Shear modulus across crystals of space group Pm: a search for a target value

Among 11 crystals of space group Pm, we look for a shear modulus of 114 GPa within 3 GPa, computing each candidate with PET-OMAD-S in UPET.

Earlier calculations give the mean nearest-neighbour distance for every candidate, as the following table shows.

```
candidate     mean nearest-neighbour distance (Å)
In3AgSbAsSe2                                2.641
Zn2Pb2Te3S                                  2.638
Ga2In2AsN3                                  2.055
Al3GaSb3P                                   2.516
Al3InSb3As                                  2.594
Al5GaN6                                     1.897
AlIn5B2P8                                   2.252
Al8As7P                                     2.435
Cd3HgTe3S                                   2.669
Si4GeSn2C5                                  1.991
HfTi2VSi8                                   2.490
```

Among crystals of space group Pm, a larger mean nearest-neighbour distance has mostly gone together with a lower shear modulus in earlier results, and the search makes use of this.

For Al8As7P, the first candidate, we obtain a shear modulus of 37 GPa. The result lies below the target. We move to a smaller mean nearest-neighbour distance and choose Al5GaN6 (1.897 Å), which yields 112 GPa. The value meets the target of 114 GPa within the tolerance, so this crystal is the one we want.